The question here is which of 12 sheets that contain titanium has a work function of 5.59 eV, within 0.04 eV. We calculate the work function for one candidate at a time with LDA in SIESTA.

Earlier calculations give the mean nearest-neighbour distance for each candidate:

| candidate | form | mean nearest-neighbour distance (Å) |
|---|---|---|
| ZrTiSnSe6 | single layer | 2.59 |
| TiSeS | 3 layers | 2.44 |
| TiSnSe2S2 | single layer | 2.51 |
| TiWTe4 | single layer | 2.73 |
| TiVTe4 | single layer | 2.70 |
| HfTiSe4 | single layer | 2.57 |
| TiSnS4 | 2 layers | 2.44 |
| TiSe2 | single layer | 2.53 |
| TiSiTe | single layer | 2.64 |
| TiTe2 | single layer | 2.74 |
| ZrTiTe4 | single layer | 2.78 |
| TiS2 | single layer | 2.39 |

Among sheets that contain titanium, a larger mean nearest-neighbour distance has mostly gone together with a smaller work function in earlier results, which helps guide the choice here.

1. We start with TiTe2, which gives 5.08 eV.
2. That is too low. The next candidate, HfTiSe4, has a smaller mean nearest-neighbour distance (2.57 Å) and gives 5.55 eV.

So this crystal matches within the tolerance, and the search stops here.